There are 12 crystals of space group Pnma to choose from. The target is a formation energy of -1.13 eV/atom, with a tolerance of 0.07 eV/atom. The candidates are calculated one after another with PBE+U in VASP 6.6.1.

The table below lists the volume per atom of each candidate. These values come from earlier calculations.

```
candidate  volume per atom (Å³)
GdGaPt                    20.28
MgFeSiO4                  11.07
GdZn2Ge                   19.84
LiVBO4                     9.52
K2VO3F                    19.11
NaCoF3                    12.20
CrAsO4                    11.91
Gd3GaP3                   22.96
CaMnO3                    10.83
CrAgAuO4                  17.00
Mn2SO4                    14.47
CoCuF5                    13.18
```

Among crystals of space group Pnma, a larger volume per atom mostly goes with a higher formation energy. This is known from earlier results. It helps us choose the next candidate. The first crystal to be calculated is CrAsO4. It gives -1.95 eV/atom. The result falls short of the target. The next crystal needs a larger volume per atom. Mn2SO4 fits this with 14.47 Å³. Its result is -1.85 eV/atom. The last result is below the target. So I looked for a larger volume per atom. K2VO3F has a volume per atom of 19.11 Å³ and gives -2.56 eV/atom. For K2VO3F, the value went further from the target. This does not fit the rule of thumb. The volume per atom alone does not decide the result. I continued the search. Since the value is too low, the search moves to a larger volume per atom. The next candidate is Gd3GaP3, with 22.96 Å³. It gives -1.08 eV/atom. The target of -1.13 eV/atom is met within the tolerance. The search over crystals took four runs.